The question was at which share of Ru replaced by Os the transverse speed of sound of RuP2 (Pnnm) reaches 4.262 km/s, to within 0.030 km/s. I've tried to answer it with PBEsol calculations in the unnamed code. The set-up only allows runs at 0, 25, 50, 75 and 100 %, so I can't check any intermediate values.

Starting at 0 %, I obtained 4.833 km/s. The first run used a setting at one end of the range, and its result was too high. That leaves only the settings on one side, so I tried 25 % next, which gave 4.607 km/s. That was the right direction but not far enough. Continuing to 50 % gave 4.423 km/s. A straight line through the last two runs reaches the target at about 72 %. The nearest available setting is 75 %, which gave 4.269 km/s. This meets the target of 4.262 km/s. The answer is therefore 75 %, with 4.269 km/s, found in four runs.

For reference, here are all the runs described above, in the order I did them.

```
share replaced (%)  transverse speed of sound (km/s)
0                                              4.833
25                                             4.607
50                                             4.423
75                                             4.269
```